# Searching crystals of space group Pm for a crystal with a target transverse speed of sound

I wanted to find which of 11 crystals of space group Pm has a transverse speed of sound of 3.4 km/s, within 0.1 km/s, calculating the transverse speed of sound for one candidate at a time with PET-OMAD-S in UPET. The table below gives the volume per atom of each candidate, taken from earlier calculations.

| candidate | volume per atom (Å³) |
|---|---|
| AlGaIn3Sb5 | 32.2 |
| Al2GaInSb3As | 28.5 |
| Mg3Cd5Hg2Se8S2 | 26.9 |
| LaLu4Sc3S12 | 21.3 |
| Ti4Ta2NbMoC8 | 10.3 |
| TaNb3Se6 | 19.6 |
| Al2GaInSb4 | 30.3 |
| HfSi3Ge2N8 | 11.9 |
| Ga2InBAs4 | 21.5 |
| Hf6CN3 | 13.8 |
| HfTi2TaSi8 | 14.6 |

To choose among the candidates, I rely on earlier results for crystals of space group Pm, which show that those with a larger volume per atom mostly have a lower transverse speed of sound.

My first calculation was for AlGaIn3Sb5. It gave 2.1 km/s. The result is below the target. Next came TaNb3Se6, with a smaller volume per atom of 19.6 Å³, which gave 2.3 km/s. Since the value falls short of the target, I took Ti4Ta2NbMoC8, whose volume per atom is smaller at 10.3 Å³. The result was 4.3 km/s. The two latest results, joined by a straight line, point to a volume per atom of roughly 14.5 Å³. I chose HfTi2TaSi8, whose volume per atom of 14.6 Å³ is closest, and got 3.8 km/s. The search closes without a match. Judging by the guiding rule and what I have computed so far, the volume per atom of the wanted crystal should be between 14.6 Å³ and 19.6 Å³. Among the candidates I have not yet tried, none lies in this window. The nearest value I obtained was HfTi2TaSi8's, at 3.8 km/s.